**Target density within crystals that contain germanium**

The question is which of 10 crystals that contain germanium reaches a density of 5.90 g/cm³, within 0.20 g/cm³. Candidates are calculated one after another using PBE in VASP.

Candidates with their known mean atomic mass:

| candidate | mean atomic mass (u) |
|---|---|
| NiPtIr2Ge4 (Pm) | 116 |
| WSi2GeO8 (P3) | 37 |
| MoSiGe (P2_1/m) | 66 |
| Hf2SiGeSe2 (P-4m2) | 103 |
| CoGe2 (CdI2 type) | 68 |
| Zn4Si2GeSnN8 (P1) | 39 |
| PdRuSiGe (Pmn2_1) | 77 |
| SiGeO4 (P2_12_12) | 27 |
| W2MoGe6 (C222) | 100 |
| ZrCo6SiGe5 (P6mm) | 64 |

The choice follows earlier results for crystals that contain germanium: those with a higher mean atomic mass mostly have a higher density as well.

W2MoGe6 is calculated first and gives 10.73 g/cm³. The value lies above the target. A lower mean atomic mass is called for, and Zn4Si2GeSnN8, at 39 u, gives 5.54 g/cm³. Since the value is too low, ZrCo6SiGe5 is tried next for its higher mean atomic mass of 64 u. It gives 8.13 g/cm³. Ending the search here. From the results so far and the guiding rule, the wanted crystal should have its mean atomic mass between 39 u and 64 u. No candidate left untried falls between these values. Closest so far: Zn4Si2GeSnN8 at 5.54 g/cm³.